Crystals that contain barium: picking a crystal by its mean nearest-neighbour distance

The task is to find, among 13 crystals that contain barium, one with a mean nearest-neighbour distance of 2.2897 Å, to within 0.0300 Å. Each candidate needs its own SevenNet-0 calculation in SevenNet. For each candidate you already know the mean atomic mass, as listed here.

| candidate | structure | mean atomic mass (u) |
|---|---|---|
| BaPbH6 | R-3m | 43.82 |
| BaZrO3 | I4/mcm | 55.31 |
| Ba2TaAsO6 | P4/mmm | 62.65 |
| BaHfTi2O6 | P4/mmm | 50.75 |
| Ba6Sr6Pb4SO3 | Fmm2 | 112.93 |
| Ba4TiSn3O12 | Im-3m | 57.27 |
| BaCaSn2O6 | Amm2 | 51.08 |
| Ba2TiSnO6 | Amm2 | 53.72 |
| BaCa3Ti4O12 | Im-3m | 32.05 |
| Ba3Zr2SnO9 | Cmmm | 57.14 |
| BaZrS3 | Pnma | 64.95 |
| BaPbS2 | R-3m | 102.16 |
| BaSrRuSnO6 | I-4 | 54.07 |

Past results for crystals that contain barium guide the search. In these crystals a higher mean atomic mass mostly means a larger mean nearest-neighbour distance.

The first candidate is BaHfTi2O6, and its mean nearest-neighbour distance comes out as 2.0927 Å. The result lies below the target. You move to a higher mean atomic mass and pick BaZrS3 (64.95 u), which yields 2.6892 Å. A linear estimate from the last two results points to a mean atomic mass near 55.44 u. The closest remaining candidate is BaZrO3 (55.31 u), which yields 2.2963 Å. The value is close enough to 2.2897 Å, so this crystal is the answer.